Determination of the biaxial strain in the (100) plane at which GeSnTeSe (Pmc2_1) attains a prescribed in-plane stress

The task is to find the biaxial strain in the (100) plane at which the in-plane stress of GeSnTeSe (Pmc2_1) reaches -0.711 GPa, within 0.100 GPa. This is answered by calculations with r2SCAN+rVV10 in VASP. Calculations can be carried out only at the following settings: -2, -1, +1 and +2 %.

A first run is made at +2 %. It gives 0.769 GPa. The result so far is too high, and since more stretching needs more tensile stress, the setting -1 % is the appropriate next step. It gives -0.489 GPa. The change was in the right direction but too small. Moving further, to -2 %, gives -1.077 GPa. No available setting meets the target of -0.711 GPa. The neighbouring settings -2 % and -1 % bracket it, yet both results fall outside the tolerance. The nearest is -1 %, at -0.489 GPa, and linear interpolation between the two places the target at about -1.4 %.